Selection by mean nearest-neighbour distance within a set of crystals of four elements

We look for a crystal among 11 crystals of four elements whose mean nearest-neighbour distance is 2.30 Å, to within 0.04 Å. Each candidate is calculated in turn, using PBE+D3(BJ) in VASP.

The table below lists the mean atomic mass of each candidate, which is already known.

| candidate | structure | mean atomic mass (u) |
|---|---|---|
| Hf2PtSnS8 | P2/m | 77.3 |
| ZnAg2SiH8 | P3m1 | 26.4 |
| WMoTeSe3 | Pmc2_1 | 107.4 |
| NbMoN2Cl2 | P-6m2 | 48.0 |
| AlGa3B2N6 | P-6m2 | 28.5 |
| ZrTaTe3S | Pm | 114.5 |
| ReWSeS3 | P3m1 | 90.9 |
| GaAuSeS | Cm | 94.4 |
| HfNbSn2Se8 | Cm | 95.0 |
| GeSnTeSe3 | P3m1 | 92.6 |
| V2Mo2Te5Se3 | Pm | 97.4 |

Earlier results indicate a rule for crystals of four elements. Those with a higher mean atomic mass mostly show a larger mean nearest-neighbour distance. The search relies on this rule. The first candidate is WMoTeSe3. Its mean nearest-neighbour distance comes out as 2.56 Å. The value is above the target. The next candidate needs a lower mean atomic mass. GeSnTeSe3 has 92.6 u and gives 2.70 Å. The result for GeSnTeSe3 moved away from the target, against the rule of thumb. So mean atomic mass is not all that counts. As the result lies above the target, the search continues with NbMoN2Cl2, where the mean atomic mass is lower at 48.0 u, and obtains 2.30 Å. The tolerance is met by this crystal. The search took three runs in total.